The aim of this series of runs is to find the strain along [010] under uniaxial stress at which the uniaxial stress of CuAuSn2 (Pmma) reaches 0.7 GPa, within 0.1 GPa. Each run is a SevenNet-0 calculation in SevenNet. Calculations in this data set can be run only at -3, -1.5, +1.5 and +3 %, and no intermediate settings are available.

The first run, at +1.5 %, gives 0.4 GPa.

The value so far was too low, and since more stretching needs more tensile stress, the search moved to +3 %, which gave 0.7 GPa.

This is within the tolerance of the target, so the search ended here after two runs.